The biaxial strain in the (100) plane at which the density of Co3Cu2 (C2/m) comes to 9.314 g/cm³, within 0.010 g/cm³, is sought. Calculations were performed with PBEsol in GPAW. No settings other than -0.8, 0, +0.8 and +1.6 % were considered in the calculations.

First, a run at +1.6 % is performed, giving 9.183 g/cm³. The next run used +0.8 %, which gave 9.236 g/cm³. This setting was chosen on the side indicated by physics, since stretching a crystal usually lowers its density and the preceding value was too low. The last step was in the right direction but insufficient, so the search is continued at 0 %, where 9.291 g/cm³ is obtained. Since the target was approached but not reached, the setting is moved further, to -0.8 %. This gives 9.351 g/cm³. The closest result, 9.291 g/cm³, was obtained with 0 %, but it lies outside the tolerance, as does the result for the other neighbouring setting. Of the two settings, -0.8 % and 0 %, neither reaches 9.314 g/cm³, which lies between their results. Linear interpolation gives about -0.31 %.